## Searching crystals of space group Imma for a given minimum direct gap

Consider 12 crystals of space group Imma. Using LDA in VASP, we calculate the minimum direct gap candidate by candidate until one reaches 2.711 eV within 0.200 eV. Earlier calculations give the volume per atom of each candidate, as listed in the table below.

```
candidate  volume per atom (Å³)
AlAgH2CO5                  9.46
MgH2                      16.16
RbVCrO6                   12.61
Si2Ge                     20.66
NaAlH2CO5                  9.26
ZrSnS4                    22.36
LiAlH2CO5                  8.70
MgSn2O4                   13.41
BaPbO3                    15.43
Mg2PtO4                   10.76
MgGe2O4                   11.22
MgSi2O4                   10.31
```

For crystals of space group Imma, earlier results indicate that volume per atom and minimum direct gap mostly run against each other. A larger volume per atom tends to mean a smaller value of minimum direct gap, and we let this steer the search.

We start with MgGe2O4, for which the calculation gives 2.193 eV. The value lies below the target, so the next candidate should have a smaller volume per atom. We take AlAgH2CO5, with 9.46 Å³, and obtain 2.592 eV. With this result the search ends, since the crystal matches the target of 2.711 eV.